The task is to find the biaxial strain in the (0001) plane at which Al6GaN7 (R3m) has a band gap of 2.690 eV, to within 0.008 eV. Calculations with PBEsol, run in VASP 6.6.1, are used for this. The setting can take only the values -1, -0.5, 0, +0.5 and +1 %, and each run uses one of these.

We begin at 0 %, which yields 2.750 eV. The value is above the target. Since a single point gives no direction, a second run follows at -1 %. It gives 2.674 eV. Between -1 % and 0 % the value passes the target. The next run, at -0.5 %, yields 2.713 eV. Results for the neighbouring settings -1 % and -0.5 % enclose the target of 2.690 eV, but no available setting lies within the tolerance. The best result is that of -1 %: 2.674 eV. A linear estimate places the target at about -0.79 %.